Screening films that contain tin by electron affinity

Which of 16 films that contain tin reaches an electron affinity of 3.664 eV, within 0.070 eV? We answer this with WC in SIESTA, calculating one candidate at a time. All structures use geometries that PBE relaxed beforehand. Earlier calculations supply these values of the band gap for the candidates:

<table>
<tr><th>candidate</th><th>crystal structure</th><th>film</th><th>band gap (eV)</th></tr>
<tr><td>ZnSnO3(001)</td><td>C2/m</td><td>7.6 Å</td><td>1.65</td></tr>
<tr><td>Na4SnS4(001)</td><td>P-42_1c</td><td>14.0 Å</td><td>2.02</td></tr>
<tr><td>HfTiNi2Sn2(110)</td><td>Pmn2_1</td><td>3.8 Å</td><td>0.16</td></tr>
<tr><td>Sr2TiSnO6(100)</td><td>I4/m</td><td>11.3 Å</td><td>2.59</td></tr>
<tr><td>SiGe3Sn2(11-20)</td><td>P3m1</td><td>6.4 Å, H-capped</td><td>1.14</td></tr>
<tr><td>Ge2SnTe2S(010)</td><td>Cm</td><td>8.4 Å</td><td>0.80</td></tr>
<tr><td>SnC(110)</td><td>zinc blende</td><td>5.4 Å, H-capped</td><td>2.31</td></tr>
<tr><td>Sn2Pb3SeS4(11-20)</td><td>R3m</td><td>8.5 Å</td><td>1.09</td></tr>
<tr><td>AgSnTeSe(11-20)</td><td>R3m</td><td>8.4 Å</td><td>0.23</td></tr>
<tr><td>SiGeSn2(110)</td><td>Imm2</td><td>4.1 Å, H-capped</td><td>2.40</td></tr>
<tr><td>Mg2SiSnN4(100)</td><td>I-4</td><td>4.7 Å</td><td>0.73</td></tr>
<tr><td>HgSnCO(11-20)</td><td>R3m</td><td>10.9 Å</td><td>0.42</td></tr>
<tr><td>Si2Ge2SnC(100)</td><td>Imm2</td><td>3.8 Å</td><td>0.81</td></tr>
<tr><td>Si2Sn(010)</td><td>Imm2</td><td>12.4 Å, H-capped</td><td>0.56</td></tr>
<tr><td>HfSnS4(110)</td><td>I4_1/a</td><td>8.8 Å</td><td>0.91</td></tr>
<tr><td>Si4Ge2SnC3(11-20)</td><td>R3m</td><td>3.5 Å</td><td>0.57</td></tr>
</table>

The search draws on a trend from earlier results: films that contain tin with a larger band gap mostly have a smaller electron affinity.

The first candidate is HfSnS4(110), with an electron affinity of 4.977 eV.

Since the value is too high, we move to a larger band gap and calculate SnC(110) (2.31 eV), which yields 2.350 eV.

A linear estimate from the last two results places the target near a band gap of 1.61 eV. The closest remaining candidate is ZnSnO3(001), at 1.65 eV, which yields 5.910 eV.

The last two results, joined by a straight line, point to a band gap of about 2.07 eV. Of the candidates left, Na4SnS4(001) lies closest with 2.02 eV. It gives 3.698 eV.

This crystal reaches the target of 3.664 eV within the tolerance, and the search stops.